The aim is to find, among 10 crystals that contain hafnium, a crystal whose mean nearest-neighbour distance is 2.411 Å within 0.020 Å. We calculate one candidate after another, using r2SCAN in VASP.

The table below lists the known mean atomic mass of each candidate.

| candidate | mean atomic mass (u) |
|---|---|
| HfNbO4 (R-3m) | 55.90 |
| ZrHf2NbO8 (C2/m) | 55.76 |
| ZrHf5O2 (C2) | 126.96 |
| HfTi2CN2 (P3m1) | 52.37 |
| HfVWC3 (P3m1) | 74.88 |
| ZrHfS4 (I-4m2) | 66.33 |
| Sr2HfFeO6 (Fm-3m) | 50.56 |
| Hf2TiVO8 (Pmm2) | 48.65 |
| HfSiO4 (F-43m) | 45.10 |
| Zr2HfAlN4 (Pmm2) | 55.49 |

Previous results for crystals that contain hafnium point to a simple trend, in which those with a higher mean atomic mass mostly also have a larger mean nearest-neighbour distance. The choice of candidates follows this trend.

We start with ZrHfS4, which gives 2.522 Å.

The value is too high. Zr2HfAlN4 has a lower mean atomic mass, namely 55.49 u, so it comes next, giving 2.161 Å.

From the last two results, a straight line reaches the target at a mean atomic mass of about 63.00 u. We take HfNbO4 (55.90 u), the nearest remaining candidate, and get 2.163 Å.

After three runs, the search stops without finding the crystal. The rule behind the search places its mean atomic mass between 55.90 u and 66.33 u, and no candidate left untried has a value there. The nearest we came was ZrHfS4, with 2.522 Å.